**Band gap screening of crystals of space group Cmc2_1 against a target value**

Which of 12 crystals of space group Cmc2_1 has a band gap of 1.06 eV, within 0.10 eV? To answer this, candidates are calculated one after another using WC in Quantum ESPRESSO. Each structure had already been relaxed with PBEsol, and these calculations were performed on the resulting geometries. Each candidate's mean atomic mass is known beforehand and is given in the table below.

| candidate | mean atomic mass (u) |
|---|---|
| Mg3TeSe2 | 59.7 |
| BaMo2Se2O11 | 41.4 |
| Ba2PbSb2 | 145.1 |
| Ba2PbP2 | 108.8 |
| RbNaS3 | 40.9 |
| Ba2YInSe5 | 97.0 |
| Ba2PbAs2 | 126.3 |
| Li2AgI3 | 83.7 |
| YInPb2Se5 | 112.6 |
| BaSrSnO4 | 58.2 |
| Ba2PbBi2 | 180.0 |
| RbKS3 | 44.1 |

In earlier work on crystals of space group Cmc2_1, those with a higher mean atomic mass were mostly found to have a smaller band gap. Candidates are picked with this in mind.

Li2AgI3 is taken first, and its band gap is 2.99 eV. Since the result is above the target, Ba2PbBi2 is chosen next for its higher mean atomic mass of 180.0 u. Its result is 0.16 eV. Linear estimate from the last two results: mean atomic mass about 149.4 u. Closest remaining candidate: Ba2PbSb2, at 145.1 u. Result: 0.17 eV. The value falls short of the target, so the next candidate should have a lower mean atomic mass. Ba2PbP2, at 108.8 u, gives 0.26 eV. With the value below the target, a candidate with a lower mean atomic mass is needed, and Ba2YInSe5 (97.0 u) gives 1.04 eV. This crystal is therefore the one being looked for.